### Looking through crystals that contain hafnium for the right effective hole mass

Which of these 8 crystals that contain hafnium has an effective hole mass of 0.313 mₑ, within 0.050 mₑ? We calculate the effective hole mass one candidate at a time with TPSS in VASP.

From previous calculations we know the band gap for every candidate. Here they are:

```
candidate	structure	band gap (eV)
HfSi2C3	P6_3mc	0.89
HfGeO4	Cmmm	1.62
Mg4HfN4	P-43m	2.31
Sr2ZrHfO6	I4/m	3.95
Y4Hf2TiSnO14	C2/m	3.13
Hf3Si3N8	R3	2.82
HfSiC2	P3m1	1.18
Hf2N2O	P-3m1	1.88
```

Earlier results for crystals that contain hafnium show that those with a larger band gap mostly have a larger effective hole mass. We use this to guide the choice.

Our first calculation, for Y4Hf2TiSnO14, gives 1.093 mₑ. The result is above the target, so the next pick has a smaller band gap. That is Hf2N2O, with 1.88 eV, and it gives 0.306 mₑ. With that, we have found the crystal we wanted, and no further candidates need checking.